### Searching lutetium-doped crystals for a target change in volume per atom

The task is to find which of 8 lutetium-doped crystals has a change in volume per atom of 1.574 %, within 0.090 %. The change in volume per atom is calculated for one candidate at a time, with PBEsol in CP2K 2026.2. Earlier calculations supply the distance to the site's neighbours. The table gives it for every candidate.

```
candidate  crystal structure                      defect  mean distance to neighbours (Å)
PbTe               rock salt  Lu-doped, cell of 32 atoms                           3.0837
TiO2                I4_1/amd  Lu-doped, cell of 30 atoms                           2.1412
LaY3Se4                Pm-3m  Lu-doped, cell of 32 atoms                           2.7725
CdS              zinc blende  Lu-doped, cell of 32 atoms                           2.5467
Pt                       fcc  Lu-doped, cell of 36 atoms                           2.7938
InP              zinc blende  Lu-doped, cell of 32 atoms                           2.6243
ScZrAgSe4               Imma  Lu-doped, cell of 28 atoms                           2.7822
ZnSnP2                 I-42d  Lu-doped, cell of 40 atoms                           2.6213
```

Earlier results cover lutetium-doped crystals. In them, a smaller change in volume per atom usually accompanies a larger distance to the site's neighbours. That trend guides which candidate comes next.

Lu-doped Pt is calculated first. Its change in volume per atom is 0.888 %.

This lies below the target. The search moves to a smaller distance to the site's neighbours. The candidate is Lu-doped InP (2.6243 Å), and it gives 0.746 %.

For Lu-doped InP, the value went the wrong way. The rule of thumb failed here. The distance to the site's neighbours alone does not decide. The search continues. Since the result falls short, the next pick has a smaller distance to the site's neighbours: Lu-doped ZnSnP2 at 2.6213 Å, yielding 0.375 %.

With Lu-doped ZnSnP2, the result drifted away from the target. So the distance to the site's neighbours is only a rough guide. The search goes on. To raise the result, we select Lu-doped CdS, with a smaller distance to the site's neighbours of 2.5467 Å. Its value is 1.607 %.

This crystal is the one sought. The search ends.